Our aim is a crystal with a surface energy of 1.35 J/m², within 0.08 J/m², among 10 films with (11-20) faces. We calculate candidates one after the other with PBE in Quantum ESPRESSO. The following table collects the mean nearest-neighbour distance of the candidates from earlier calculations.

| candidate | crystal structure | film | mean nearest-neighbour distance (Å) |
|---|---|---|---|
| Li2F(11-20) | CdI2 type | 4.3 Å | 1.8415 |
| HfWN2(11-20) | P-6m2 | 3.7 Å | 2.0411 |
| Zn4TeSe2S(11-20) | P3m1 | 4.1 Å | 2.3782 |
| BN(11-20) | wurtzite | 5.1 Å | 1.4653 |
| NaYO2(11-20) | R-3m | 3.4 Å | 2.1177 |
| ScAlInN3(11-20) | P3m1 | 9.4 Å | 2.0198 |
| TiSiN2(11-20) | R-3m | 4.2 Å | 1.9782 |
| ScGaN2(11-20) | P3m1 | 8.4 Å | 1.9748 |
| AgInTe2(11-20) | R3m | 4.7 Å | 2.7467 |
| Cd2SeS(11-20) | P3m1 | 4.3 Å | 2.5159 |

Among films with (11-20) faces, a larger mean nearest-neighbour distance mostly goes with a lower surface energy, according to earlier results. The search uses this to pick candidates.

1. The first candidate is ScAlInN3(11-20), and its surface energy comes out at 1.83 J/m².
2. The last value lies above the target, so the next candidate needs a larger mean nearest-neighbour distance. We choose Zn4TeSe2S(11-20) (2.3782 Å), which gives 0.17 J/m².
3. By linear estimate from the last two results, the target lies near a mean nearest-neighbour distance of 2.1234 Å. The closest remaining candidate, NaYO2(11-20) at 2.1177 Å, gives 1.09 J/m².
4. A linear estimate from the last two results suggests a mean nearest-neighbour distance of roughly 2.0441 Å. The closest remaining candidate is HfWN2(11-20), with 2.0411 Å, whose calculation yielded 1.31 J/m².

This is the crystal in question, and the search ends after four runs.